The aim was to find the strain along [001] under uniaxial stress at which the volume per atom of Ni3PtSi2Ge2 (Pm) reached 13.41 Å³, within 0.01 Å³. Calculations with PBEsol in VASP were used to answer this. The set of settings at which runs could be made was restricted to 0, +1, +2 and +3 %.

The search began at +1 %, which gave 13.32 Å³. At this point the result was too low. It is known that stretching a crystal usually gives it more volume. The search therefore moved to +2 %, which gave 13.37 Å³. From the last two runs, a linear estimate placed the target near +2.8 %. The nearest available setting, +3 %, gave 13.41 Å³. The tolerance was met at this point, and the search ended.